In this search, the setting that changes is the biaxial strain in the (001) plane, and the goal is a strain normal to the plane of -0.45 % for Al2Ru (I4/mmm), within 0.08 %. All runs use PBEsol in GPAW. Only the following settings can be computed: -1, -0.5, +0.5 and +1 %.

A first calculation at -1 % yields 0.86 %. The value so far is too high. Since a crystal that is stretched in a plane usually gets thinner across it, the next setting to try is +0.5 %, on the side this points to. It gives -0.40 %. The target of -0.45 % has now been reached closely enough, and the search finishes after two runs.